Among 10 crystals of space group Cm that contain arsenic, one with a band gap of 0.254 eV, within 0.030 eV, was sought by calculating candidates in sequence with VASP 6.6.1 and r2SCAN+rVV10. Before these calculations, I relaxed the crystal structures with PBEsol.

For all candidates the mean atomic mass is known beforehand, as shown here.

| candidate | mean atomic mass (u) |
|---|---|
| GaInAs2 | 84 |
| Ga2In2SbAs3 | 89 |
| AlIn4As5 | 86 |
| Al6As2PN3 | 32 |
| ScGa2In3As6 | 82 |
| Ga4Sb2AsP | 79 |
| AlIn4Sb3As2 | 100 |
| In4BSb3As2 | 99 |
| Al2Ga3Sb3As2 | 78 |
| In5As2P3 | 82 |

Earlier results show a tendency among crystals of space group Cm that contain arsenic: a higher mean atomic mass mostly goes with a smaller band gap. This served as a guide for the choice. A first calculation for Al6As2PN3 gave 0.439 eV. With the result too high, a higher mean atomic mass was called for, and Al2Ga3Sb3As2 (78 u) came next, giving 0.738 eV. Contrary to the rule, Al2Ga3Sb3As2 took the value further from the target, which shows that the mean atomic mass alone does not decide. As the result was above the target, the next candidate needed a higher mean atomic mass. AlIn4Sb3As2, with 100 u, gave 0.273 eV. That places the crystal within the tolerance, and the search among the candidates ended there.